Among 10 crystals of three elements, a crystal with a maximum zone-centre phonon frequency without LO shift of 625.1 cm⁻¹ is sought, within a tolerance of 20.0 cm⁻¹. Each candidate is calculated in turn, with PBE in VASP. From previous calculations, the following values of the mean nearest-neighbour distance are known for the candidates.

| candidate | mean nearest-neighbour distance (Å) |
|---|---|
| PdSiGe (P4/nmm) | 2.568 |
| InCuTe2 (P3m1) | 2.675 |
| Si2GeC (P-4m2) | 2.081 |
| Lu2Sc3N5 (Immm) | 2.287 |
| KTlCl2 (P-3m1) | 3.215 |
| MgPbS2 (R3m) | 2.567 |
| Ti2CoCu (P4/mmm) | 2.605 |
| Mg2HgSe3 (P-3m1) | 2.790 |
| CoIrSi2 (P2_1) | 2.373 |
| Li5Br4Cl (I4/mmm) | 2.644 |

In earlier work on crystals of three elements, crystals with a larger mean nearest-neighbour distance have mostly shown a lower maximum zone-centre phonon frequency without LO shift. The next candidate is chosen with this in mind.

Starting with InCuTe2, the result was 180.8 cm⁻¹.

The result falls short of the target. The next candidate is therefore Lu2Sc3N5, whose mean nearest-neighbour distance is smaller at 2.287 Å. Its result was 628.9 cm⁻¹.

The result matches the target of 625.1 cm⁻¹, so this is the crystal that was looked for. The search took two runs.